To find the strain along [111] under uniaxial stress that gives CdTe (zinc blende) a density of 5.627 g/cm³ within 0.006 g/cm³, I ran r2SCAN calculations in VASP. The setup allows runs at -2.4, -1.2, 0, +1.2 and +2.4 % and at no other settings.

Run one, at −1.2 %: 5.680 g/cm³. The value so far is too high. Since stretching a crystal usually lowers its density, the next run was +1.2 %, which gave 5.623 g/cm³. The result is within the tolerance. The search is finished after two runs.